The pressure at which the mean nearest-neighbour distance of Sr2CaMoO6 (Fm-3m) reaches 2.1136 Å, within 0.0020 Å, is sought here by calculations with PBEsol in VASP 6.6.1. The settings considered here are restricted to 0, 2, 4, 6 and 8 GPa.

Starting at 0 GPa, the calculation gives 2.1367 Å. It is known that pressure usually brings the atoms closer together. With the current value too high, the calculation was therefore repeated at 4 GPa, which yielded 2.1207 Å. A linear estimate from the last two runs places the target near 5.8 GPa. The closest setting available is 6 GPa, and it yields 2.1134 Å. With this value, the target of 2.1136 Å is met within the tolerance, so the search was ended after three runs.